**Matching a required electron affinity within films with (11-20) faces**

Among 15 films with (11-20) faces, one with an electron affinity of 3.28 eV, within 0.10 eV, is sought. Calculations use LAK in VASP 6.6.1, one candidate per run. The geometries used here come from an earlier relaxation with PBE.

Band gap for each candidate, from earlier calculations:

\begin{tabular}{lrrr}
\hline
candidate & crystal structure & film & band gap (eV) \\
\hline
Al5AsP4(11-20) & R3m & 7.9 Å & 1.93 \\
CsRbICl(11-20) & R3m & 7.7 Å & 3.81 \\
MgZnSe2(11-20) & R3m & 8.3 Å & 2.98 \\
NaBiTeSe(11-20) & R3m & 6.5 Å & 0.82 \\
InN(11-20) & wurtzite & 7.1 Å & 0.77 \\
Na3BrCl2(11-20) & P-6m2 & 8.0 Å & 4.89 \\
ScAl2InN4(11-20) & R-3m & 6.2 Å & 0.38 \\
Ga3SbAs2(11-20) & P3m1 & 8.4 Å & 1.24 \\
B2SbAs(11-20) & P3m1 & 7.1 Å & 1.02 \\
Mg4CdSe5(11-20) & R3m & 4.3 Å & 3.29 \\
B2PN(11-20) & R3m & 7.3 Å & 0.72 \\
LaLuO3(11-20) & P3m1 & 3.8 Å & 3.30 \\
Mg2AsI(11-20) & R3m & 4.4 Å & 2.31 \\
Al2GaSb3(11-20) & P3m1 & 8.8 Å & 1.08 \\
GaAlP2(11-20) & P3m1 & 5.8 Å & 1.66 \\
\hline
\end{tabular}

For films with (11-20) faces, earlier results show that those with a larger band gap mostly have a smaller electron affinity. The next candidate is chosen on this basis. The first candidate is Al2GaSb3(11-20), with an electron affinity of 3.85 eV. The result is above the target, so the next candidate has a larger band gap: Al5AsP4(11-20), at 1.93 eV. It gives 4.11 eV. The result for Al5AsP4(11-20) moved away from the target, contrary to the rule of thumb. The band gap is therefore not the only factor. The search continues. To bring the value down, a crystal with a larger band gap is taken: MgZnSe2(11-20), at 2.98 eV. Its result is 3.40 eV. A straight line through the last two results places the target at a band gap of about 3.16 eV. Of the remaining candidates, Mg4CdSe5(11-20) is nearest, at 3.29 eV, and gives 3.31 eV. This crystal is the one sought. The search is complete.